To determine the biaxial strain in the (100) plane at which BaSrHfTiO6 (Pmmm) attains a band gap of 3.62 eV, within 0.01 eV, a series of HSE03 calculations was carried out in the unnamed code. The underlying structures are those obtained from an earlier relaxation with PBEsol. Only the settings -2, -1, 0, +1 and +2 % can be examined, as the runs are restricted to these values.

The first calculation, at +2 %, gives 3.55 eV. With the first run placed at one end of the range of settings and its result too low, the remaining candidates all lay on one side, and the following run, at +1 %, gave 3.62 eV. This lies within the tolerance, and the search ended there.